Among 11 crystals that contain scandium, a crystal with a maximum zone-centre phonon frequency without LO shift of 651.26 cm⁻¹, within 20.00 cm⁻¹, is sought. The candidates are calculated individually with PBEsol in VASP.

Values of the bulk modulus, known from earlier calculations, are listed for all candidates below.

| candidate | structure | bulk modulus (GPa) |
|---|---|---|
| ScCdPS | R3m | 63 |
| ScCoSn | Fmmm | 111 |
| Sc2GaN3 | Immm | 213 |
| Sc2CoSn | P4/mmm | 92 |
| YSc2InN4 | Pmmm | 191 |
| YScAl2N4 | C2/m | 204 |
| ScPdSb | half-Heusler | 112 |
| Sc3MoN | Pm-3m | 129 |
| Sc2AlInN4 | R-3m | 213 |
| Sc2AlInN4 | Cm | 211 |
| Sc3AlInN5 | Cm | 213 |

Previous calculations on crystals that contain scandium show that a higher maximum zone-centre phonon frequency without LO shift is mostly found together with a higher bulk modulus. The next candidate is chosen with this in mind.

The first candidate is Sc3MoN, with a maximum zone-centre phonon frequency without LO shift of 457.72 cm⁻¹.

The last value being too low, YSc2InN4 follows, with a higher bulk modulus of 191 GPa. It returns 604.07 cm⁻¹.

Drawing a straight line through the last two points gives a bulk modulus of approximately 211 GPa. Among the candidates not yet calculated, Sc2AlInN4 (Cm) (211 GPa) is nearest, and it gives 645.31 cm⁻¹.

This candidate satisfies the target within the tolerance, which completes the search after three runs.